This search looks for the biaxial strain in the (0001) plane at which MnGeN2 (P3m1) reaches a density of states near the Fermi level of 0.562 states/eV per atom, within 0.007 states/eV per atom. I ran the calculations with PBEsol in GPAW. The crystal structures were relaxed beforehand with PBE. My runs are restricted to a fixed set of settings, namely -2, -1, 0, +1 and +2 %.

I started at 0 % and obtained 0.498 states/eV per atom. The value is below the target. To find the direction, I tried -1 %, which gave 0.480 states/eV per atom. That moved away from the target. I turned to the other side and tried +1 %, which gave 0.563 states/eV per atom. The result lies within the tolerance of the target, so no further runs are needed. By interpolation between the runs, the value would equal 0.562 states/eV per atom at about +0.98 %.